Strain along [111] under uniaxial stress required for a target volume per atom in SiC (zinc blende)

The aim was a volume per atom of 10.52 Å³ for SiC (zinc blende), with a tolerance of 0.02 Å³, reached by varying the strain along [111] under uniaxial stress. All runs were done in GPAW 26.7.0 at the r2SCAN level. Runs were available for 0, +1.5, +3 and +4.5 %, and only for these.

The first run, at 0 %, gave 10.40 Å³.
The result up to this point was too low, and stretching a crystal usually gives it more volume. The search accordingly moved to +3 %, where the value was 10.66 Å³.
From the last two runs, a linear estimate placed the target near +1.4 %. Since +1.5 % was the closest available setting, it was used, giving 10.53 Å³.
This was within the tolerance, and the search ended after three runs.